This search goes through 9 crystals of space group R-3c until one reaches an electronic permittivity of 6.687 within 0.080. Calculations use PBE in VASP, one candidate at a time.

The minimum direct gap of each candidate is known from earlier calculations:

| candidate | minimum direct gap (eV) |
|---|---|
| LuAlO3 | 5.1 |
| Mg4PdO6 | 2.0 |
| LiTaO3 | 3.3 |
| CaSiO3 | 3.8 |
| CdCO3 | 3.6 |
| LiNO3 | 3.4 |
| SO3 | 1.6 |
| Sr4PdO6 | 1.6 |
| Ca4PdO6 | 1.8 |

In earlier results for crystals of space group R-3c, the electronic permittivity is mostly lower where the minimum direct gap is larger. The search relies on this within these crystals.

For CaSiO3, the first candidate, the calculated electronic permittivity is 3.829.

The value falls short. SO3, with a smaller minimum direct gap of 1.6 eV, is tried next and gives 6.715.

With this result, the sought crystal is found and the search is complete.